Let's find, for TiTaCo12W2 (Amm2), the biaxial strain in the (001) plane at which the in-plane stress is -7.4 GPa, allowing 0.7 GPa either way. The calculations are done with PET-OMat-S in UPET. Our options for the calculation are -1.5, -0.75, +0.75 and +1.5 %. Any answer has to be one of these.

At +1.5 %, the first calculation comes out at 6.8 GPa.

We are too high at this point. The physics helps here: more stretching needs more tensile stress. So we move to -0.75 %, and that gives -3.7 GPa.

Put a straight line through the last two results and it crosses the target around -1.54 %. The closest setting on offer is -1.5 %, which gives -7.4 GPa.

Close enough to -7.4 GPa, and the search ends after three runs.